Among 12 crystals that contain zinc, the one with a band gap of 3.1 eV, within 0.1 eV, was sought. The band gap was calculated for one candidate at a time at the WC level with FLEUR. Prior to these calculations, all structures were relaxed at the PBEsol level. Values of the mean atomic mass, available for all candidates beforehand, are collected below.

```
candidate  structure  mean atomic mass (u)
Ti4ZnAu         C2/m                    76
ZnCu2         I4/mmm                    64
MgZnSe2        P-4m2                    62
CaZnSe2         P3m1                    66
NaZnAs        P4/nmm                    54
ZnAl2O4       spinel                    26
MgZnO2        Pmn2_1                    30
ZnCo2S4       spinel                    44
Zn2GeO3       P6_3mc                    42
Hf3TiZnAu         Cm                   141
V2Zn3Al3        C222                    47
Mg2ZnO3        P-3m1                    27
```

The choice of the next candidate was based on earlier results for crystals that contain zinc, according to which a higher mean atomic mass is mostly accompanied by a smaller band gap.

A value of 0.0 eV was obtained for the first candidate, Ti4ZnAu. This result is too low, so a crystal with a lower mean atomic mass was chosen next: ZnAl2O4, whose mean atomic mass is 26 u. It gave 4.0 eV. Fitting a straight line to the last two results pointed to a mean atomic mass of about 37 u. Next was Zn2GeO3, with 42 u, the nearest available. Result: 0.8 eV. According to a linear estimate, the target corresponded to a mean atomic mass of about 30 u. The next candidate was MgZnO2 (30 u), which gave 1.8 eV. The result lay below the target. Accordingly, a candidate with a lower mean atomic mass was selected, namely Mg2ZnO3 (27 u), which gave 3.1 eV. With this value, the crystal sought was found, and no further candidates were examined.